The aim is to find, among 11 crystals that contain tin, one with a longitudinal speed of sound of 5.47 km/s, within 0.10 km/s. Candidates are calculated one after the other with MACE-MPA-0 in MACE. Known values of the mean nearest-neighbour distance, from previous calculations, for all candidates:

```
candidate	mean nearest-neighbour distance (Å)
V4GeSnC4 (P3m1)	2.021
BaZr2SnO6 (Pmm2)	2.188
SnPb3Te3S (P4/mmm)	3.106
Na2Sn5Bi (I4/mmm)	3.356
ZrSnTe (P4/nmm)	3.006
BaSrTiSnO6 (Pmmm)	2.172
TiCd2SnO6 (R3)	2.043
Mn2CdFe4Sn (R-3m)	2.579
Sn4Se3S5 (R3m)	2.636
GeSn2Pb3 (Imm2)	2.814
Zr3Mn3Sn2 (P-6m2)	2.905
```

For crystals that contain tin, earlier results link a larger mean nearest-neighbour distance to a lower longitudinal speed of sound in most cases. Candidates are chosen with this in mind. First, GeSn2Pb3 is calculated. Result: 2.34 km/s. The result falls short of the target. Next comes V4GeSnC4, whose mean nearest-neighbour distance is smaller at 2.021 Å. Result: 5.63 km/s. Linear estimate from the last two results: a mean nearest-neighbour distance of about 2.060 Å. The closest remaining candidate is TiCd2SnO6, at 2.043 Å. Result: 5.47 km/s. The search ends with this crystal.